Which of the crystals that contain magnesium has the required formation energy

Target: a formation energy of -0.58 eV/atom, within 0.09 eV/atom. Candidates: 11 crystals that contain magnesium. Method: r2SCAN+rVV10 in VASP, one crystal per run. The mean atomic mass is already known for every candidate and is listed below.

```
candidate	structure	mean atomic mass (u)
KMgBO3	P6_3/mmc	20
MgHfSb2	R-3m	112
BaMgAl3	I-4m2	49
MgGeN2	P3m1	31
Mg3CdSeS3	R3m	45
Mg2ZrSiO6	R3	26
MgZrGe2O5	P3m1	38
MgTiGe2O5	P3m1	33
MgSnTe2	P4/mmm	100
MgHfGe2O5	P3m1	48
MgCdS2	R3m	50
```

Among crystals that contain magnesium, a higher mean atomic mass has mostly gone with a higher formation energy in earlier results, and this guides which candidate to try next.

Run 1: MgHfGe2O5, giving -2.16 eV/atom. To bring the value up toward the target, we try a higher mean atomic mass. MgSnTe2, at 100 u, gives -0.60 eV/atom. That result is within the tolerance, so this crystal is the one sought.